At which biaxial strain in the (100) plane does the Fermi velocity of Sc2AlGa (Cmmm) come to 3.11 ×10⁵ m/s, within 0.01 ×10⁵ m/s? I settle this with PBE calculations in CP2K 2026.2. The protocol allows runs at 0, +0.8, +1.6 and +2.4 % and at no other settings.

At 0 %, the first calculation yields 3.14 ×10⁵ m/s. +1.6 % is my second choice: the first run sat at one end of the available settings and returned a value that was too high, so the remaining options all lie on one side. The run with +1.6 % gives 3.11 ×10⁵ m/s. This is within the tolerance, so I stop here.